Which of 10 point defects in crystals that contain selenium has a change in volume per atom of 2.983 %, within 0.100 %? I calculate the change in volume per atom with PBE+D3(BJ) in the unnamed code, one candidate at a time.

Here is the distance to the site's neighbours of each candidate, as known from previous calculations.

| candidate | crystal structure | defect | mean distance to neighbours (Å) |
|---|---|---|---|
| Mo4Te3Se2S3 | Cm | 16.7% I | 2.82 |
| NbWSeS3 | P3m1 | P-doped, cell of 24 atoms | 2.41 |
| Ga3InSe4 | P3m1 | Zn-doped, cell of 32 atoms | 2.45 |
| Al2SeS | P-6m2 | Cl-doped, cell of 72 atoms | 2.52 |
| Zr2TeSe2S | P3m1 | As-doped, cell of 36 atoms | 2.64 |
| NbMoSe2S2 | P-6m2 | 5.56% Bi | 2.85 |
| VWSe2S2 | P3m1 | Nb-doped, cell of 24 atoms | 2.50 |
| Bi3Sb3Te5Se4 | P1 | As-doped, cell of 30 atoms | 2.83 |
| Ga2Tl2TeSe3 | R3m | 8.33% Sb | 2.64 |
| MnBi2Te2Se2 | Cm | I-doped, cell of 28 atoms | 3.20 |

For point defects in crystals that contain selenium, a larger distance to the site's neighbours has mostly gone with a larger change in volume per atom in earlier results, and this guides my choice.

I start with As-doped Bi3Sb3Te5Se4. The calculation gives -1.736 %. This is too low, so I take a crystal with a larger distance to the site's neighbours next: I-doped MnBi2Te2Se2, whose distance to the site's neighbours is 3.20 Å. It gives 2.993 %. So this crystal is the one I wanted, and I stop here.